### Search over pressure for a chosen mean nearest-neighbour distance of Nb3CrN4 (Imm2)

The mean nearest-neighbour distance of Nb3CrN4 (Imm2) was to be brought to 2.125 Å, within 0.001 Å, by choosing the pressure. Each run used PBEsol in the unnamed code. Runs were possible only at 0, 3, 6 and 12 GPa.

At 0 GPa, the first run gave 2.139 Å. The value so far was too high. Since pressure usually brings the atoms closer together, the next run used 6 GPa, which gave 2.125 Å. That met the target of 2.125 Å within the tolerance, which closed the search.